So here's the problem: of 12 crystals of space group Pmmm that contain sulfur, which one has a volume per atom of 22.93 Å³, to within 0.50 Å³? We'll compute the volume per atom one candidate at a time, with PBE in the unnamed plane-wave code.

The mean atomic mass of every candidate is known in advance, so here it is.

\begin{tabular}{lr}
\hline
candidate & mean atomic mass (u) \\
\hline
Cd3Ge3Te5S & 102.10 \\
MgZnCd2S4 & 55.34 \\
Ge3Pb3Te5S & 125.80 \\
Cd3Pb3Te5S & 135.74 \\
Hg3Pb3Te5S & 157.79 \\
Pb4Te2SeS & 149.38 \\
SnPb3Se2S2 & 120.30 \\
Cd3Hg3Te5S & 134.09 \\
HfTi2VS8 & 48.47 \\
YCd4SbS3O & 77.25 \\
Zn3Cd3Te5S & 100.29 \\
Sn3Pb3Te5S & 137.32 \\
\hline
\end{tabular}

We can lean on what is known for crystals of space group Pmmm that contain sulfur. There, those with a higher mean atomic mass have mostly shown a larger volume per atom, and this guides the choice.

First we calculate Pb4Te2SeS. The result is 32.27 Å³. Since that's too high, we look for a lower mean atomic mass. For YCd4SbS3O the mean atomic mass is 77.25 u, and the result is 23.77 Å³. The value is above the target, so we move to MgZnCd2S4, with its lower mean atomic mass of 55.34 u. It gives 19.19 Å³. So where does that leave us? Going by the results so far and the rule we used to steer the search, the crystal we want should have a mean atomic mass somewhere between 55.34 u and 77.25 u. None of the candidates we haven't tried yet falls in that window. The closest we got was YCd4SbS3O, at 23.77 Å³, so after three runs this is where the search ends without a match.